At what number of layers does the electron affinity of WTe2 (P6_3/mmc) equal 3.56 eV to within 0.01 eV? This is determined by PBE calculations in PySCF 2.15.1. Before the calculations reported here, each structure was relaxed using rev-vdW-DF2. The set of permitted settings is restricted to 1, 2, 3 and 4 layers.

The first run, at 2 layers, gives 3.59 eV. The value is above the target. To find which way the setting must move, a second run is made at 3 layers, which gives 3.67 eV. The last step having gone the wrong way, the next run is placed on the other side, at 1 layer, where the result is 3.56 eV. With this result the target of 3.56 eV is reached within the tolerance, and the search stops.